The aim here is to find the pressure that gives TiSi4C5 (R3m) a volume per atom of 11.146 Å³ within 0.020 Å³. All calculations were done with GFN1-xTB in tblite 0.8.0. Only 0, 2, 4 and 6 GPa can be used as settings.

A first run at 6 GPa results in 10.947 Å³. At this point the result was too low. It is known that pressure lowers the volume per atom, so the next run used 2 GPa and gave 11.157 Å³. This is within the tolerance of the target, so I stopped the search here. An interpolation between the runs places exactly 11.146 Å³ at about 2.21 GPa.